# Selection of a crystal from crystals of three elements by its volume per atom

The question is which of 12 crystals of three elements has a volume per atom of 12.865 Å³, within 0.600 Å³. The volume per atom is calculated with optB86b-vdW+U in VASP 6.6.1, one candidate at a time.

Known mean atomic masses of the candidates:

```
candidate,structure,mean atomic mass (u)
CuSnO2,P4mm,54
SiSn6O8,F-43m,58
InCuO2,P6_3/mmc,53
Mg2SeS,R3m,40
ZnSnO2,P4mm,54
GaInO2,P4mm,54
CdSnO2,P4mm,66
CuScO2,P6_3/mmc,35
MgSnO2,P4mm,44
MgZnO2,P-3m1,30
Cd2SeS,R3m,84
AlCuTe2,I-42d,86
```

The choice of candidates relies on earlier results for crystals of three elements. There, the volume per atom mostly rises with the mean atomic mass. Those with a higher mean atomic mass mostly have a larger volume per atom.

First, MgSnO2 is tried. Its volume per atom is 17.623 Å³. Since the value is too high, MgZnO2 follows. Its mean atomic mass of 30 u is lower. The calculation gives 9.169 Å³. The last two results define a straight line. It reaches the target near a mean atomic mass of 36 u. CuScO2 is the nearest candidate left, at 35 u. It gives 12.771 Å³. Its value meets the target of 12.865 Å³ within the tolerance. The search stops with this crystal.